Crystals that contain strontium screened for a given formation energy

The task was to find which of 12 crystals that contain strontium had a formation energy of −0.9833 eV/atom, within 0.0700 eV/atom. The formation energy was calculated with PBE+D3 in CP2K for one candidate at a time. Before the search began, we collected the volume per atom of each candidate from earlier calculations, as shown in the table.

```
candidate	volume per atom (Å³)
SrCdSi3 (I4mm)	21.0
Sr6GeSnO2 (P4/mmm)	26.7
SrLiAl2InP4 (P-42m)	23.6
SrSbSe3 (R-3)	32.5
BaSr3Hg2Bi4 (Cm)	37.4
SrCa3 (P6_3/mmc)	46.3
SrPbAsI (Pmm2)	46.3
SrHg (CsCl type)	31.2
Ba3SrHg2Bi4 (Cm)	39.7
SrLiB3S6 (Cc)	20.6
SrO (P6_3/mmc)	20.5
SrSn2PbO6 (I-42m)	14.0
```

The choice of the next candidate followed earlier results for crystals that contain strontium, in which a larger volume per atom was mostly accompanied by a higher formation energy.

The search began with SrCdSi3. Its formation energy was calculated as −0.0819 eV/atom. Since the value was too high, the next candidate had a smaller volume per atom. This was SrSn2PbO6, with a volume per atom of 14.0 Å³, and it gave −1.7396 eV/atom. A linear estimate from the last two results placed the target near a volume per atom of 17.2 Å³. The closest remaining candidate was SrO (20.5 Å³), which gave −2.7250 eV/atom. Against expectation from the rule of thumb, the value for SrO moved away from the target, so other factors besides volume per atom played a part. The search was continued. Because the last result was too low, SrLiB3S6, with a larger volume per atom of 20.6 Å³, was calculated next and gave −1.0123 eV/atom. This was the crystal in question, found after four runs.